Finding the biaxial strain in the (0001) plane at which Ga4SbAs3 (R3m) reaches a chosen density

For Ga4SbAs3 (R3m), the question is what biaxial strain in the (0001) plane gives a density of 5.514 g/cm³, within 0.010 g/cm³. Runs at different settings were calculated in UPET with PET-OMAD-S. Calculations can only be carried out at the following settings: -2.4, -1.6, -0.8 and 0 %.

A first run is made at 0 %, and it gives 5.383 g/cm³.

At this stage the value is too low. Since stretching a crystal usually lowers its density, the search moved to −0.8 %, and the calculation there gave 5.451 g/cm³.

Following a straight line through the last two points, the target should be reached at about −1.54 %. At −1.6 %, the closest setting available, the result is 5.517 g/cm³.

The result is within the tolerance, so the search is complete after three runs.